**Selecting from point defects in crystals that contain nitrogen by defect formation energy**

Which of 11 point defects in crystals that contain nitrogen has a defect formation energy of -3.219 eV, to within 0.300 eV? Each candidate is calculated in turn with PBEsol in VASP 6.6.1. Earlier calculations give the following outward shift of the neighbours for the candidates:

| candidate | crystal structure | defect | mean outward shift of neighbours (Å) |
|---|---|---|---|
| Sc2AlGaN4 | I-4 | Ga-on-Al antisite, cell of 32 atoms | 0.051 |
| Sc5Al3N8 | P-6m2 | N vacancy (site 2 of 5), cell of 47 atoms | 0.037 |
| Zr2HfN3 | I4/mmm | Zr vacancy, cell of 29 atoms | 0.075 |
| HfTaNbN3 | P2_1/m | Ta vacancy, cell of 23 atoms | 0.070 |
| Sc3GaInN5 | Cm | Sc vacancy (site 3 of 3), cell of 29 atoms | 0.144 |
| Al2GaInN4 | Pm | Al-on-In antisite, cell of 32 atoms | -0.199 |
| Al5AsP2N2 | R3m | N vacancy (site 1 of 2), cell of 29 atoms | 0.184 |
| ZrWN2 | P-6m2 | Zr vacancy, cell of 31 atoms | -0.077 |
| Ti2CN | Pmmn | N-on-C antisite, cell of 32 atoms | 0.009 |
| ZrMoN2 | P-6m2 | Zr vacancy, cell of 35 atoms | 0.063 |
| ScInN2 | P3m1 | In vacancy, cell of 35 atoms | 0.182 |

Among point defects in crystals that contain nitrogen, a larger outward shift of the neighbours has mostly gone with a higher defect formation energy in earlier results. The search uses this to pick the next candidate.

1. The first calculation, for the Zr vacancy in ZrMoN2, gives a defect formation energy of 1.623 eV.
2. This is too high, so a crystal with a smaller outward shift of the neighbours is tried next: the Zr vacancy in ZrWN2, whose outward shift of the neighbours is -0.077 Å. It gives 2.938 eV.
3. Contrary to the rule of thumb, the Zr vacancy in ZrWN2 takes the value further from the target. Evidently the outward shift of the neighbours is not the only factor. As the result is too high, the search moves to a smaller outward shift of the neighbours, choosing the Al-on-In antisite in Al2GaInN4 (-0.199 Å). This gives -3.216 eV.

With this result the crystal sought has been found, and the search ends.